Finding a crystal with a target refractive index among crystals that contain magnesium

The task: find, among 10 crystals that contain magnesium, a crystal whose refractive index comes within 0.030 of 2.424. VASP computes one candidate after the other with PBE. The following table collects the band gap of each candidate, as known from earlier calculations.

```
candidate    structure  band gap (eV)
MgSe               R3m          2.545
Mg4HfSiO8         C2/m          3.296
MgAl2O4         spinel          5.128
BaNa2MgN2O8        P-3          4.393
MgH2            rutile          3.721
MgZnSe2         P6_3mc          1.542
MgCdTe2          P-4m2          1.374
Mg3ZnS4          P-43m          2.888
Mg4SiSnO8         C2/m          2.964
MgHfO3             R3m          1.896
```

Among crystals that contain magnesium, a larger band gap mostly goes with a lower refractive index, according to earlier results. The search uses this to pick its next candidate.

For MgSe, the first candidate, the calculation returns 2.155. Since the value lies below the target, we choose MgCdTe2 for its smaller band gap, 1.374 eV. Its result is 2.624. The last two results, joined by a straight line, suggest a band gap of about 1.873 eV. Among those left, MgHfO3 (1.896 eV) fits best. Its result is 1.973. Drawing a straight line through the latest two points, we expect the target at a band gap of about 1.534 eV. MgZnSe2, with 1.542 eV, is the nearest choice and returns 2.429. The result for MgZnSe2, 2.429, meets the target, and the search ends after four runs.